Choosing among crystals that contain silicon by density

We have 12 crystals that contain silicon. We look for one with a density of 14.7 g/cm³, within 0.1 g/cm³. Each candidate is calculated separately with PBE, using the unnamed plane-wave code.

We start from the mean atomic mass, which is known for all candidates:

```
candidate           mean atomic mass (u)
Si6Sn (P6/m)                          41
SiGe2 (I4/mmm)                        58
TiSi (P4/mmm)                         38
Si5GeC6 (C222)                        24
SiB4 (Im-3m)                          14
Ta5Si (P6/mmm)                       155
Si3Sn4 (R32)                          80
Si5Se (P-62m)                         37
Nb2SiO2 (P6_3/mmc)                    49
Si3O (Cu3Au type)                     25
Ti5MoSi (P4/mmm)                      52
Si2PbO3 (P-3m1)                       52
```

What do earlier results tell us? For crystals that contain silicon, the density is mostly higher when the mean atomic mass is higher. We pick candidates with this in mind.

Start with Si6Sn. Its density is 3.9 g/cm³.

Too low. We move to a higher mean atomic mass and choose Ta5Si (155 u). This gives 14.6 g/cm³.

This matches the target of 14.7 g/cm³, so this crystal is the answer.